For MnNi (CsCl type), the question is which biaxial strain in the (001) plane brings the strain normal to the plane to −2.4 %, within 0.3 %. Runs with PBE in VASP 6.6.1 settle it. Only a discrete set of settings can be examined here, namely -2, -1, +1 and +2 %.

We begin at +2 % and obtain −2.9 %.

It helps here to recall that a crystal that is stretched in a plane usually gets thinner across it. The value obtained so far is too low, so the next run uses −1 %, on the side this indicates, and yields 1.8 %.

The results at −1 % and +2 % now bracket the target. A run at +1 %, between them, gives −1.6 %.

Neither +1 % nor +2 % gives a result within the tolerance, although the target of −2.4 % lies between them and they are neighbours among the available settings. Of the two, +2 % is closer, at −2.9 %. Drawing a straight line between the two results, one reaches the target at about +1.6 %.

All runs discussed so far are collected in the following table, in the order in which they were carried out.

```
strain (%),normal strain (%)
2,-2.9
-1,1.8
1,-1.6
```